### Choosing among crystals of space group P-3m1 to match a set Young's modulus

Which of 9 crystals of space group P-3m1 has a Young's modulus of 435.95 GPa, to within 10.00 GPa? Calculations with PET-OMAD-S in UPET 0.3.1, one candidate at a time, answer this.

Earlier calculations give the following formation energies for the candidates.

```
candidate  formation energy (eV/atom)
HfTaC2                         -0.420
Zr2RuN3                        -1.227
Ti3WN4                         -1.378
Sn6SeS5                        -0.459
Sc2InN3                        -1.320
Sc3RhRu2                       -0.699
Y3Ag2Ir                        -0.517
HfNb2                           0.075
HfTaN2                         -1.319
```

Among crystals of space group P-3m1, a higher formation energy has mostly gone with a lower Young's modulus in earlier results. We use this to choose the next candidate.

We start with HfTaN2, which gives 387.96 GPa. The value falls short of the target, which points to a lower formation energy. The next candidate is Ti3WN4, with -1.378 eV/atom, giving 431.30 GPa. That makes this the crystal we were after, and the search is complete.